**Target volume per atom of ZnTe (zinc blende): scan over strain along [110] under uniaxial stress**

This search looked for the strain along [110] under uniaxial stress at which ZnTe (zinc blende) had a volume per atom of 28.51 Å³, within 0.03 Å³. All runs used r2SCAN in GPAW 26.7.0. Runs could be carried out only at -1.5, 0, +1.5 and +3 %.

Starting at 0 %, the calculation returned 28.32 Å³. The next setting followed from physics: stretching a crystal usually gives it more volume. As the value was too low, we ran +1.5 %, which gave 28.52 Å³. This was close enough to the target, and we stopped the search at that point.